Which of these 8 crystals of space group P-6m2 reaches an elastic constant C33 of 68.6 GPa, to within 1.0 GPa? Candidates were calculated one by one, PBE+D3(BJ) in SIESTA. Known volumes per atom from earlier calculations, per candidate:

```
candidate  volume per atom (Å³)
KSr2AsBr2                33.516
Cs3BrCl2                 43.633
KPb2PCl2                 28.825
AlGaIn2O6                11.549
KSr2AsCl2                31.115
Ga2TeSe                  27.887
Na6BiSb                  28.816
Rb3BrCl2                 37.410
```

In crystals of space group P-6m2, the volume per atom and elastic constant C33 have mostly moved in opposite directions in earlier results: a larger volume per atom, a lower elastic constant C33. That is used to pick the next candidate.

KSr2AsCl2 first: 58.3 GPa. Since the value is too low, a smaller volume per atom is needed. KPb2PCl2, with 28.825 Å³, gives 68.1 GPa. This crystal meets the target within the tolerance. Total: two runs.